# Finding the pressure for a set change in volume per atom in TaNbAl4Ni2 (Cm)

This entry finds the pressure at which the change in volume per atom of TaNbAl4Ni2 (Cm) reaches -1.67 %, within 0.20 %. Calculations with PBEsol in GPAW supply each value. Only the settings 2.5, 5, 7.5 and 10 GPa are available for this search.

A first run at 10 GPa returns -5.63 %. The opening run takes the outermost setting and falls short of the target. No setting lies further out, so the next candidate is 7.5 GPa. It gives -4.37 %.

By a linear estimate from the last two runs, the target lies at about 2.1 GPa. At the nearest setting, 2.5 GPa, the result is -1.57 %. This meets the target of -1.67 % within the tolerance, so no further run follows.